We look for the biaxial strain in the (001) plane that gives Cu3AuSn4 (P2/m) a density of 8.68 g/cm³, within 0.01 g/cm³. Each run is a MACE-MPA-0 calculation in MACE. Runs were possible at a fixed set of settings only. These were 0, +0.5, +1 and +1.5 %.

A first calculation at +1 % gives 8.64 g/cm³.

It is known that stretching a crystal usually lowers its density. With the value too low, the search turns to +0.5 %. The result there is 8.68 g/cm³. That is within the tolerance, and the search ends.